### Selection of a crystal from crystals that contain indium by its band gap

A band gap of 2.907 eV, with a tolerance of 0.100 eV, is to be found among 11 crystals that contain indium. Each candidate is calculated separately with LDA in SIESTA 5.4.2. Geometries were taken from a previous relaxation with PBE. For each candidate, the mean atomic mass is already available:

```
candidate  structure  mean atomic mass (u)
AlGaIn2N4     P222_1                 47.80
Al4GaInN6         R3                 31.38
GaInSb2          R3m                107.02
Ga3InO6           Pc                 42.00
In3Ag5         P-3m1                110.48
AlIn5P6           Pm                 65.58
InAlSb2          R3m                 96.33
AlIn2AsN4         Pm                 48.45
Al3InO6           Cm                 29.18
In2O3           C2/m                 55.53
GaIn2Sb3      Cmc2_1                110.77
```

Earlier results for crystals that contain indium indicate that those with a higher mean atomic mass mostly have a smaller band gap, and the choice was guided by this. The search begins with Ga3InO6. Its band gap comes out as 1.466 eV. As the result is below the target, Al3InO6 was chosen next for its lower mean atomic mass (29.18 u). This gives 2.905 eV. The result lies within tolerance, so this is the crystal being searched for.